We want to find the biaxial strain in the (0001) plane at which AlInO3 (R3c) has an in-plane stress of −9.23 GPa, within 0.90 GPa. To find it, we use calculations with PBE, carried out in Quantum ESPRESSO 7.5. Calculations are available only at the following settings: -2, -1, +1 and +2 %.

The first run, at +1 %, gives 4.29 GPa. The value so far is too high. Since more stretching needs more tensile stress, the next setting should lie on the side this indicates, so we try −2 %. It gives −9.37 GPa. The result lies within the tolerance, so no further runs are needed.